The aim is to find the biaxial strain in the (0001) plane at which ZnS (P6_3mc) has a volume per atom of 18.71 Å³, within 0.04 Å³. Each run is a PET-OMAD-S calculation in UPET. The search is limited to the settings -3, -2, -1 and 0 %, since runs are possible there and nowhere else.

The search starts at 0 %. The result is 19.22 Å³.

The current result is too high, and stretching a crystal usually gives it more volume. The search therefore continues with −2 %, which gives 18.70 Å³. This is within the tolerance. The search is complete.